# Search over pressure for a target minimum direct gap in Si4GeSnO12 (C2)

The task was to find the pressure at which the minimum direct gap of Si4GeSnO12 (C2) reached 3.887 eV, within 0.005 eV. This was determined with PBEsol calculations in VASP 6.6.1. The calculations could be set up at 0, 2, 4 and 8 GPa and at no other settings.

At 0 GPa, the initial run yielded 3.752 eV.

The search started from an end setting, where the value was found to be too low. This left settings on one side only. 2 GPa followed and yielded 3.841 eV.

The result moved toward the target without reaching it. The search continued to 4 GPa, which gave 3.886 eV.

That value lay within the tolerance, and the search was closed.

All runs from the steps above were collected in the table below, earliest first.

| pressure (GPa) | minimum direct gap (eV) |
|---|---|
| 0 | 3.752 |
| 2 | 3.841 |
| 4 | 3.886 |